PtSeS (single layer): setting the film height by biaxial strain in its plane

Search log for PtSeS (single layer): which biaxial strain in its plane gives a film height of 2.592 Å, with a tolerance of 0.006 Å? Each point is a PBE calculation in Quantum ESPRESSO 7.5. Runs can be done at 0, +1, +2 and +3 % only.

Starting point +2 % yields 2.550 Å.

Below target so far. To find out which way to go, the next run is at 0 % and gives 2.635 Å.

From the last two runs, a linear estimate gives roughly +1.0 %. The closest setting that can be run is +1 %, and it yields 2.592 Å.

This meets the tolerance. Search finished.

Below is the full list of runs, kept in the order in which they were done.

```
strain (%)  height (Å)
2                2.550
0                2.635
1                2.592
```